# Lattice parameter a of Nb2CN (Amm2) as a function of share of C replaced by Si

At which share of C replaced by Si does the lattice parameter a of Nb2CN (Amm2) come to 6.36 Å, within a tolerance of 0.07 Å? This is established through calculations with PBE using Quantum ESPRESSO. Results can be obtained at 0, 33.3, 66.7 and 100 %, and at no other settings.

The starting point is 100 %, which gives 7.04 Å. The search began at the edge of the range of settings, where the computed value proved too high. All remaining candidates lie on a single side, and among them 33.3 % is examined next, with a result of 5.99 Å. The last two runs, joined by a straight line, indicate the target at roughly 57 %. The closest setting that can be used is 66.7 %, where the result is 6.41 Å. This value lies within the tolerance, and the search concludes.